The question is at which biaxial strain in the (001) plane the volume per atom of Ni2Pt (P2/m) reaches 12.660 Å³, within 0.010 Å³, and PET-OMat-S calculations in UPET are used to find it. Only 0, +0.5, +1 and +1.5 % are available as settings for the runs.

The first run, at 0 %, gives 12.574 Å³. At this point the result is too low. We know that stretching a crystal usually gives it more volume, so the search moves to +0.5 %, and that run gives 12.654 Å³. This is close enough to the target of 12.660 Å³, and the search ends after two runs.